The objective is a density of 7.31 g/cm³ for BaAg2As2 (I4/mmm), to within 0.01 g/cm³, by adjusting the strain along [100] under uniaxial stress. Each run is a PBEsol calculation in VASP. Only the following settings can be evaluated: 0, +1.5, +3 and +4.5 %.

At +3 %, the initial run gives 7.27 g/cm³. The value so far is too low. Since stretching a crystal usually lowers its density, the next run uses +1.5 %, which gives 7.32 g/cm³.

The result is close enough to the target, and the search stops after two runs. For reference, interpolation between the runs gives about +1.80 % as the setting for exactly 7.31 g/cm³.